# Adjustment of thickness of a film with (110) faces to set the band gap of AlN (zinc blende)

The thickness of a film with (110) faces at which AlN (zinc blende) has a band gap of 3.011 eV (tolerance 0.010 eV) is determined from a series of r2SCAN calculations with VASP. Calculations are available only at 6.2, 9.3, 12.4 and 15.5 Å.

The search begins at 12.4 Å with a result of 3.250 eV. The value exceeds the target. One run does not show which way to go, so the next is at 6.2 Å, giving 3.011 eV. This is within the tolerance of the target, and the search ends.